# Finding the pressure at which Cr4AlCuS8 (F-43m) has the density we want

The goal is a density of 4.021 g/cm³ for Cr4AlCuS8 (F-43m), within 0.020 g/cm³. We look for the pressure that gives it. The runs use PBEsol in SIESTA. There are runs at 0, 4, 8 and 12 GPa. Those are the only settings we can use.

We start at 0 GPa. The result is 3.865 g/cm³.

Right now we are too low. From physics, pressure raises the density. So the next run should use 8 GPa. That run gives 4.137 g/cm³.

From a straight line through the last two runs, the target sits at roughly 4.6 GPa. Running at 4 GPa, the closest option, gives 4.008 g/cm³.

That is close enough to the target. The search took three runs.